We sought the share of Ti replaced by Ag at which the density of Ti (hcp) reaches 6.301 g/cm³, within 0.300 g/cm³. The density was calculated with HSE06 in the unnamed code. Only 0, 25, 62.5 and 100 % are available as settings for the runs.

At 0 %, the result is 4.625 g/cm³. The first run, at one end of the range of settings, gave a value below the target. All remaining settings lay on one side of it. We therefore ran 62.5 % next, which gave 8.137 g/cm³.

The linear estimate is 30 %. The nearest setting we can use is 25 %. It gives 6.131 g/cm³. The target was 6.301 g/cm³, and this result is within the tolerance. The search ended after three runs.